The aim is to find the biaxial strain in the (0001) plane at which Si5SnC6 (R3) has a volume per atom of 11.72 Å³, to within 0.03 Å³. Calculations use MACE-MPA-0 in MACE. Calculations can be done at -1.6, -0.8, 0, +0.8 and +1.6 % only.

We start at +0.8 %. The result is 11.58 Å³. So far the value is too low. We know that stretching a crystal usually gives it more volume. The search therefore moves to +1.6 % and obtains 11.74 Å³. The result meets the target of 11.72 Å³ within the tolerance. The search ends after two runs.